At which strain along [001] under uniaxial stress does the mean nearest-neighbour distance of MgAl (P2/m) reach 2.888 Å, within 0.001 Å? Calculations with SevenNet-0 in SevenNet answer this. The choice is limited to -0.5, 0, +0.5 and +1 %, since runs are possible only there.

The first run, at −0.5 %, gives 2.876 Å.

So far the result is too low, and stretching a crystal usually moves its atoms apart. The search therefore continues with 0 %, giving 2.881 Å.

The last two runs, joined by a straight line, point to about +0.70 %. At +0.5 %, the nearest available setting, the value is 2.885 Å.

A linear estimate from the last two runs puts the target near +0.88 %. The closest available setting is +1 %, which gives 2.888 Å.

The result is within the tolerance, and no further run is needed.